Among 9 crystals that contain nitrogen, one with a density of 4.76 g/cm³ is sought. The tolerance is 0.30 g/cm³. Candidates are calculated one after another with vdW-DF-cx in SIESTA.

Each candidate appears below with its known mean atomic mass.

| candidate | structure | mean atomic mass (u) |
|---|---|---|
| Ga2AsN | Cm | 57.1 |
| WMoBr2N2 | P-6m2 | 77.9 |
| InB2N3 | Fmm2 | 29.7 |
| Hf3GaN2 | Immm | 105.5 |
| BN | Fmm2 | 12.4 |
| VN | P4/nmm | 32.5 |
| Hf5NbN6 | P2/m | 89.1 |
| SnBN2Cl | I-4m2 | 38.6 |
| WN | C2/m | 98.9 |

The choice of candidates is guided by earlier results. For crystals that contain nitrogen, those with a higher mean atomic mass mostly have a higher density.

1. A first calculation for WN yields a density of 15.12 g/cm³.
2. Too high a value calls for a lower mean atomic mass. The next candidate is BN, at 12.4 u. The result is 2.37 g/cm³.
3. A linear estimate from the last two results gives a mean atomic mass of about 28.6 u. The closest remaining candidate is InB2N3, with 29.7 u. Its result is 4.57 g/cm³.

This is within the tolerance. This crystal is the one sought.